**Finding the biaxial strain in the (0001) plane that gives SiC (P3m1) a target mean nearest-neighbour distance**

Which biaxial strain in the (0001) plane gives SiC (P3m1) a mean nearest-neighbour distance of 1.8979 Å, to within 0.0007 Å? Runs with MEAM in LAMMPS 22 Jul 2025 settle the question. For this task, you pick your runs from 0, +1.2, +2.4 and +3.6 % and from nothing else.

A first calculation at +1.2 % gives 1.8947 Å. So far the result is too low. We know that stretching a crystal usually moves its atoms apart. This tells us which side to search, and the next run uses +2.4 %, which gives 1.8978 Å. That meets the target within the tolerance. The search ends here, after two runs.